## Crystals of space group Amm2: selection by formation energy

Task: find which of 9 crystals of space group Amm2 has a formation energy of -2.33 eV/atom, within 0.07 eV/atom. The formation energy is calculated for one candidate at a time with MACE-MPA-0 in MACE. Candidates and their known mean atomic masses:

```
candidate	mean atomic mass (u)
NbPb2SbO6	72.51
GaIn3Sb2P2	89.96
ScZrAg5Hg	109.52
ZnCdSi4O10	28.13
Mo2Si3Ge	58.13
Ga4Sb3P	84.39
AlGaIn6Te8	112.90
RhRu7	101.30
Al3NiCuRh	51.02
```

The choice of candidates follows a trend seen earlier for crystals of space group Amm2. Where the mean atomic mass is higher, the formation energy is mostly higher as well.

The search begins with AlGaIn6Te8, for which the result is -0.35 eV/atom. This is too high, so a crystal with a lower mean atomic mass is next: Mo2Si3Ge, with 58.13 u. It gives -0.40 eV/atom. Since the result is above target, ZnCdSi4O10 is chosen for its lower mean atomic mass of 28.13 u. It gives -2.31 eV/atom. This crystal meets the target, and no further candidates need to be checked.